Among 11 crystals of two elements, we look for a bulk modulus of 42 GPa, within 10 GPa, by computing one candidate at a time with r2SCAN in the unnamed plane-wave code. The table below gives the shortest interatomic distance of every candidate from earlier calculations.

```
candidate    structure  shortest distance (Å)
ZnTe       zinc blende                   2.65
PbF2          fluorite                   2.56
TiAl3           I4/mmm                   2.70
MoP              P-6m2                   2.45
NaBr         rock salt                   2.97
LiI          rock salt                   3.01
Mo2N          I4_1/amd                   2.09
VN           rock salt                   2.05
Ga2O3         corundum                   1.93
BaS3           P-42_1m                   2.08
SrF2          fluorite                   2.51
```

The choice of candidates follows a trend seen in earlier results for crystals of two elements. In these, a larger shortest interatomic distance usually comes with a lower bulk modulus. For LiI, the first candidate, the calculation gives 22 GPa. To bring the value up, we move to NaBr, which has a smaller shortest interatomic distance (2.97 Å). Its result is 23 GPa. This is too low, so we turn to a crystal with a smaller shortest interatomic distance: ZnTe, with a shortest interatomic distance of 2.65 Å, gives 50 GPa. This makes it the crystal sought, and the search stops here.